Searching crystals that contain aluminium for a wanted band gap

Which of 12 crystals that contain aluminium has a band gap of 2.263 eV, within 0.090 eV? The band gap was calculated with PBEsol+D3 in GPAW, one candidate at a time. The crystal structures were relaxed beforehand with PBE, a different method from the one used for the values here. The candidates are listed below together with their mean atomic mass, which was already available.

```
candidate     structure  mean atomic mass (u)
AlIn2AsP2          P3m1                 65.58
InAlSb2            Pmm2                 96.33
AlGa2As2P          Imm2                 57.87
Al2InN3           P-3m1                 35.13
AlGaInSb3            Cm                 96.13
LiAlSi2O6          C2/c                 18.61
Al2Cu              C2/m                 39.17
AlGa5As6           P3m1                 68.76
AlInP2            P-4m2                 50.94
Al2GaInCd2O8         Pm                 42.24
GaAlP2            P-4m2                 39.66
AlGaSbAs             Pm                 73.35
```

For crystals that contain aluminium, previous calculations suggest a simple rule: where the mean atomic mass is higher, the band gap is mostly smaller. The next candidate is picked accordingly.

Starting with AlIn2AsP2, the calculated band gap is 0.755 eV. The value falls short, which points to a crystal with a lower mean atomic mass. Next is Al2GaInCd2O8 (42.24 u), giving 0.814 eV. Too low, so we looked for a lower mean atomic mass. The choice is LiAlSi2O6, whose mean atomic mass is 18.61 u, and the result is 5.296 eV. A straight line through the last two results puts the target at a mean atomic mass of about 34.60 u. Of the crystals left, Al2InN3 comes nearest (35.13 u), and it gives 2.283 eV. This crystal meets the target of 2.263 eV and is the one we wanted. The search took four runs.